The question is which of 9 films with (100) faces has a surface energy of 0.572 J/m², within 0.050 J/m². The surface energy is calculated for one candidate at a time with MACE-MPA-0+D3(BJ) in MACE 0.3.16. Values of the mean nearest-neighbour distance from earlier calculations are available for all candidates and are collected below.

```
candidate        crystal structure    film  mean nearest-neighbour distance (Å)
Al3PN2(100)                   Imm2   5.0 Å                               1.9189
Al4GaP5(100)                 I-4m2   7.8 Å                               2.3246
La2Si3N4O3(100)            P-42_1m   3.9 Å                               1.8083
AlIn2Cu3O6(100)               C2/m   5.1 Å                               1.9117
SrTiO3(100)                 I4/mcm   8.3 Å                               2.0117
MgGeO3(100)                   C2/m  12.4 Å                               1.8232
Ga2InAs2P(100)                Imm2   8.1 Å                               2.4354
CdAg2SiTe4(100)              I-42m  15.7 Å                               2.6202
ScInO3(100)                   C2/m  23.0 Å                               2.0662
```

Among films with (100) faces, earlier results indicate that a larger mean nearest-neighbour distance mostly goes with a lower surface energy. The search uses this as a guide. The first calculation concerns ScInO3(100). Its surface energy comes out at 1.197 J/m². This is above the target, so a crystal with a larger mean nearest-neighbour distance is taken next. The choice is Al4GaP5(100), whose mean nearest-neighbour distance is 2.3246 Å, and it gives 1.063 J/m². The result lies above the target. Moving to a larger mean nearest-neighbour distance, the next candidate is CdAg2SiTe4(100) (2.6202 Å), which gives 0.614 J/m². This crystal is therefore the one sought, and the search ends here.